**Which biaxial strain in the (0001) plane gives Na3LiS4 (P-3m1) the wanted band gap**

The goal is to find the biaxial strain in the (0001) plane at which the band gap of Na3LiS4 (P-3m1) comes to 1.343 eV, give or take 0.010 eV. The tool for this is PBEsol, run in VASP 6.6.1. Runs were possible at a fixed set of values, namely -2.4, -1.2, 0, +1.2 and +2.4 %.

The first run, at 0 %, gives 1.262 eV. This falls short of the target. With only one run, the right direction is unknown. A second run at +1.2 % gives 1.309 eV.

The last two runs define a straight line. It hits the target at roughly +2.1 %. At +2.4 %, the nearest setting, the value is 1.349 eV. This meets the target closely enough, and the search ends.